**A target transverse speed of sound among crystals of space group R3c that contain oxygen**

We are looking for a crystal among 8 crystals of space group R3c that contain oxygen whose transverse speed of sound is 3.4 km/s to within 0.1 km/s. The transverse speed of sound is calculated for one candidate after another, using SevenNet-0+D3(BJ) in SevenNet.

For each candidate we already know the mean atomic mass, as the following table shows.

| candidate | mean atomic mass (u) |
|---|---|
| CdTiO3 | 41.7 |
| ZrCdO3 | 50.3 |
| NaNbO3 | 32.8 |
| LiNbO3 | 29.6 |
| ScAlO3 | 24.0 |
| HfCdO3 | 67.8 |
| MgTiO3 | 24.0 |
| AlInO3 | 38.0 |

To choose among the candidates, we relied on a trend seen in earlier results for crystals of space group R3c that contain oxygen: a higher mean atomic mass mostly goes with a lower transverse speed of sound. The first candidate is NaNbO3, and its transverse speed of sound comes out as 3.1 km/s. Since we are below the target, we look for a lower mean atomic mass. For LiNbO3 it is 29.6 u, and the result is 3.3 km/s. This crystal fulfils the target of 3.4 km/s. It is the one we were looking for, found after two runs.